## Finding the right share of P replaced by As for a chosen mean nearest-neighbour distance in LaP (rock salt)

The aim is to find the share of P replaced by As that gives LaP (rock salt) a mean nearest-neighbour distance of 3.0566 Å, within 0.0030 Å. This is worked out with a series of calculations using PBEsol in Quantum ESPRESSO. The possible settings are 0, 25, 50, 75 and 100 %. Runs at other values are not an option.

We start at 0 % and get 2.9889 Å. The opening run sat at one end of the range of settings, and its value was too low. With only one direction left to explore, we move to 25 %, which produces 3.0063 Å.

A straight line through the last two runs reaches the target at about 97 %. The nearest available setting is 100 %, which gives 3.0564 Å. That is within the tolerance, so the search ends here after three runs.